The aim is to find the strain along [100] under uniaxial stress at which LaLuTe6 (Amm2) has a volume per atom of 29.778 Å³, to within 0.020 Å³. Runs are made with PBE+D3(BJ) in VASP 6.6.1. The calculations are limited to -2.4, -1.2, 0, +1.2 and +2.4 %, and no other settings are possible.

At 0 % the result is 29.690 Å³. So far the result is too low. From physics we know that stretching a crystal usually gives it more volume. Following that, the next run is at +2.4 %, which gives 29.862 Å³. Drawing a straight line through the last two points puts the target near +1.2 %. We run at +1.2 %, the closest setting, and get 29.776 Å³. The result falls within the tolerance. No further runs are needed.